Finding the pressure at which Ba2ZrSnO6 (P4/mmm) reached a chosen minimum direct gap

Our goal was a minimum direct gap of 4.005 eV, within 0.040 eV, for Ba2ZrSnO6 (P4/mmm). The question was which pressure gave this, and we found out by calculation with PBE in FLEUR. We restricted ourselves to 0, 3, 6 and 12 GPa, because no calculations could be carried out at any other setting.

Our first run was at 0 GPa. It gave 3.168 eV. We had started at one end of the range, and the result there was already too low. Because no setting lay further out on that side, the search could only continue in the other direction. The next run used 6 GPa and returned 3.618 eV. A linear estimate from the last two runs put the target near 11.2 GPa. We used 12 GPa, the closest setting we could take, and obtained 4.019 eV. That was close enough, and the search ended here.

The runs described so far are gathered in the following table, in the order in which they were done.

| pressure (GPa) | minimum direct gap (eV) |
|---|---|
| 0 | 3.168 |
| 6 | 3.618 |
| 12 | 4.019 |